Finding the biaxial strain in the (001) plane at which AlGa2P3 (I-4m2) reaches a set maximum zone-centre phonon frequency without LO shift

At which biaxial strain in the (001) plane does the maximum zone-centre phonon frequency without LO shift of AlGa2P3 (I-4m2) reach 440 cm⁻¹, within 2 cm⁻¹? I answer this with PBEsol calculations in VASP 6.6.1. Only the following settings can be used for a run: 0, +1, +2 and +3 %.

The first run, at +2 %, gives 429 cm⁻¹. Too low so far. I need a second point to see the direction, and the run at 0 % gives 445 cm⁻¹. Drawing a straight line through the last two points, I expect the target at about +0.6 %. The run at +1 %, the nearest setting, gives 437 cm⁻¹. Between the neighbouring settings 0 % and +1 % the result passes 440 cm⁻¹, but it lands within the tolerance at neither. The nearest result is 437 cm⁻¹, at +1 %. A straight-line estimate places the target at about +0.6 %.